The task was to find a crystal with an ionisation energy of 6.13 eV, within 0.03 eV, among 10 films with (11-20) faces. Calculations used r2SCAN+D3(BJ) in VASP, one crystal after another. We did not relax the structures here. That had been done earlier with PBE.

Earlier work had computed the band gap for all candidates. The values follow.

```
candidate         crystal structure                    film  band gap (eV)
CdHgSeS(11-20)                    –   9 Å, S at the surface           1.42
CdHgTeSe(11-20)                   –  9 Å, Te at the surface           1.46
In2AsP(11-20)                   R3m                   8.6 Å           1.30
Mg2SeS(11-20)                  P3m1                   6.2 Å           3.55
AlIn2AsP2(11-20)               P3m1                   6.2 Å           0.91
MgO(11-20)                 P6_3/mmc                   8.8 Å           3.60
AlBSbAs(11-20)                  R3m                   3.9 Å           1.54
HgCdSe2(11-20)                    –  9 Å, Se at the surface           1.35
AlInSbP(11-20)                 P3m1                   6.4 Å           0.52
MgCd4Se5(11-20)                 R3m                   4.4 Å           2.45
```

Earlier results for films with (11-20) faces showed a pattern. Those with a larger band gap mostly had a higher ionisation energy. This guided the choice.

1. First came CdHgSeS(11-20). Its ionisation energy was 5.96 eV.
2. The result was below the target. We chose CdHgTeSe(11-20), whose band gap was larger at 1.46 eV. It gave 5.63 eV.
3. The result for CdHgTeSe(11-20) moved away from the target. This went against the rule of thumb. So band gap was not all that counted. The search went on. With the result below the target, the next choice is MgCd4Se5(11-20), which has a larger band gap of 2.45 eV. Its result is 6.14 eV.

This was the one. It met the target of 6.13 eV, and the search ended after three runs.